I want to find the pressure at which the lattice parameter a of Ba2NbBiO6 (P4/mmm) reaches 4.1641 Å, within 0.0060 Å, using LDA calculations in VASP. Runs are possible at 0, 4, 8, 12 and 16 GPa and at no other setting.

First setting tried: 0 GPa. Result: 4.2655 Å. So far the result is too high. I know that pressure usually shortens the lattice parameters, so the next setting to try was 8 GPa. It gave 4.1948 Å. The last two runs, joined by a straight line, point to about 11.5 GPa. The closest I can take is 12 GPa, which gives 4.1667 Å. Close enough to 4.1641 Å. Search done.